This entry searches 15 crystals that contain tin for a band gap of 2.04 eV within 0.08 eV. Each candidate is calculated in turn with PBE+D3(BJ) in CP2K. The geometries were relaxed with PBEsol prior to these calculations. The candidates and their mean atomic masses, known in advance:

| candidate | mean atomic mass (u) |
|---|---|
| LaCu2Sn2 (P4/nmm) | 100.7 |
| Mg6SnTe3S4 (Immm) | 55.4 |
| CaLiSnHO4 (P2_1) | 28.8 |
| GeSn3O8 (Pmm2) | 46.4 |
| Sn3N4 (P31c) | 58.9 |
| NaAg4Sn2 (R-3m) | 98.8 |
| Cu2AgAuSn2 (I4mm) | 111.6 |
| GaSn11 (Cm) | 114.6 |
| GeSn3O8 (Cmmm) | 46.4 |
| ZnSnO3 (R-3) | 46.4 |
| Li2Sn2O5 (Ccc2) | 36.8 |
| GeSn3O8 (Immm) | 46.4 |
| Cu4SiSnO8 (I-4) | 37.8 |
| Ge2SnO6 (C2/c) | 40.0 |
| Ge3Sn (P-3m1) | 84.1 |

In earlier results for crystals that contain tin, those whose mean atomic mass is higher mostly have a smaller band gap. The selection follows this rule, restricted to crystals that contain tin.

Starting with GaSn11, the calculated band gap is 0.00 eV. Below target, so a lower mean atomic mass is needed. GeSn3O8 (Pmm2), at 46.4 u, gives 0.70 eV. Too low: the search moves to a lower mean atomic mass, choosing CaLiSnHO4 (28.8 u). The result is 2.81 eV. A linear estimate through the last two points gives a mean atomic mass of about 35.2 u, so Li2Sn2O5, at 36.8 u, is next. It yields 2.01 eV. With this result the crystal meets the target of 2.04 eV, after four runs in all.